We want to find the thickness of a film with (100) faces at which K2S3 (Cmc2_1) has an electron affinity of 3.08 eV, to within 0.02 eV, using revPBE calculations in PySCF. Before these calculations, all structures were relaxed with PBEsol. Calculations are available only at the following settings: 3.6, 7.1, 10.7 and 14.3 Å.

The search opens with a run at 3.6 Å, which gives 2.67 eV. The opening run was placed at the edge of the range of settings. Its result fell short of the target, which leaves only the settings on one side to explore. Moving to 10.7 Å gives 3.08 eV. With that, the target is met within the tolerance, and the search ends.